The goal here is to find the strain along [001] under uniaxial stress at which Mg3Cu5 (C222) has a transverse strain of −0.588 %, within 0.060 %. We answer this with PET-MAD-S 1.6, using UPET. The set of allowed settings is limited to -2, -1, +1 and +2 %.

We start at −2 %. This gives 0.553 %. We know that a crystal that is stretched in one direction usually shrinks across it. With the current value too high, this points to +1 % as the next setting, which gives −0.292 %.

From the last two runs, a linear estimate gives about +2.1 %. The run at +2 %, the nearest setting available, yields −0.614 %. This meets the tolerance, and the search finishes.